This search concerns ZrC (rock salt). We want the pressure at which its elastic constant C12 is 96.3 GPa, within 0.8 GPa. All runs use PET-OMAD-S in UPET 0.3.1. Only the settings 0, 1.5, 3 and 6 GPa can be used for the runs.

The first run is at 0 GPa. It gives 97.9 GPa. The first run used the setting at one end of the range, and its value is too high. Only settings on one side are left. The next run uses 1.5 GPa. It gives 94.0 GPa. The target 96.3 GPa lies between the results for 0 GPa and 1.5 GPa. These two settings are neighbours. Neither result is within the tolerance. The closest is 0 GPa, with 97.9 GPa. A straight line between the two results reaches the target at about 0.6 GPa.